This part records a search among 8 sheets that contain zinc for an energy above the bulk of 0.45 J/m², within 0.01 J/m². Each candidate was calculated on its own with SevenNet-l3i5+D3(BJ) in SevenNet 0.13.0.

From earlier calculations I already have the layer spacing of every candidate. They are listed here:

| candidate | form | layer spacing (Å) |
|---|---|---|
| ZnSn5O6 | 2 layers | 4.78 |
| ZnI2O6 | 2 layers | 4.62 |
| ZnSn3O4 | 2 layers | 4.77 |
| Zn2PBr | 4 layers | 6.91 |
| ZnCd3Se4 | 5 layers | 4.72 |
| Zn2PI | 4 layers | 7.05 |
| ZnSnSe2 | 2 layers | 7.77 |
| MgZnH4O4 | 3 layers | 4.58 |

I chose candidates using a trend from earlier results for sheets that contain zinc. Within this group, a larger layer spacing is mostly accompanied by a lower energy above the bulk.

1. I calculated ZnSnSe2 first. The result was 0.38 J/m².
2. To bring the value up, I turned to a crystal with a smaller layer spacing. That was Zn2PI, at 7.05 Å, which gave 0.44 J/m².

That matches the target of 0.45 J/m² within the tolerance, which makes this crystal the one sought. The search took two runs.